At which biaxial strain in the (0001) plane does the band gap of GaBP2 (P3m1) equal 0.51 eV, within 0.01 eV? Calculations with PBEsol in VASP 6.6.1 settle it. Only 0, +1.2, +2.4 and +3.6 % can be used. Other settings are not available for runs.

The first run is at 0 %. It gives 0.24 eV.

Run one sat at the edge of the available settings. It came out too low. The remaining candidates all lie on one side. Next is +1.2 %. Its value is 0.36 eV.

The last two runs suggest, on a straight line, a setting of about +2.7 %. The nearest available one is +2.4 %. At +2.4 %, the value is 0.47 eV.

The change helped but was not enough. A run further on, at +3.6 %, gives 0.53 eV.

+2.4 % and +3.6 % are neighbouring settings. The target of 0.51 eV lies between their results. Neither result is within the tolerance. The closest is +3.6 %, at 0.53 eV. A straight line between the two results reaches the target at about +3.2 %.